Among 14 crystals of space group P3m1, one with a lattice thermal conductivity at 300 K of 34.7 W/(m K), within 2.0 W/(m K), is sought. Calculations use PET-OMat-S in UPET 0.3.1, one candidate per run.

The transverse speed of sound of each candidate is known from earlier calculations and is listed below.

| candidate | transverse speed of sound (km/s) |
|---|---|
| Zn5CdSe2S4 | 2.471 |
| ZnCd5Te4Se2 | 1.649 |
| Al3GaIn2P6 | 3.392 |
| Al3GaIn2As6 | 2.690 |
| Zn5HgSe2S4 | 2.337 |
| Al3GaIn2Sb6 | 2.209 |
| Al4AsP3 | 4.085 |
| AlGaInSb3 | 2.115 |
| CaMg2AsP | 3.643 |
| Ga2InSbAs2 | 2.201 |
| Al5InP6 | 3.928 |
| AlIn5As3P3 | 2.514 |
| Al3GaIn2N6 | 4.125 |
| Al2InAs3 | 2.795 |

Earlier results for crystals of space group P3m1 mostly pair a higher transverse speed of sound with a higher lattice thermal conductivity at 300 K. The next candidate is chosen on that basis.

Candidate one, Al3GaIn2N6, yields 59.9 W/(m K). To bring the value down, Al3GaIn2As6 (transverse speed of sound 2.690 km/s, so lower) is tried: 15.4 W/(m K). A straight line through the last two results puts the target at a transverse speed of sound of about 3.312 km/s. Closest among those left is Al3GaIn2P6 (3.392 km/s), which gives 28.2 W/(m K). Estimating linearly, the target corresponds to a transverse speed of sound of about 3.748 km/s. CaMg2AsP, at 3.643 km/s, is run next and gives 4.6 W/(m K). CaMg2AsP does not follow the rule of thumb. Its result moved away from the target, so transverse speed of sound alone does not decide. Al4AsP3 follows, chosen for its higher transverse speed of sound of 4.085 km/s. Result: 44.0 W/(m K). The last two results, joined by a straight line, point to a transverse speed of sound of about 3.981 km/s. Next is Al5InP6 (3.928 km/s): 33.4 W/(m K). The result lies within the tolerance, so the search stops at this crystal.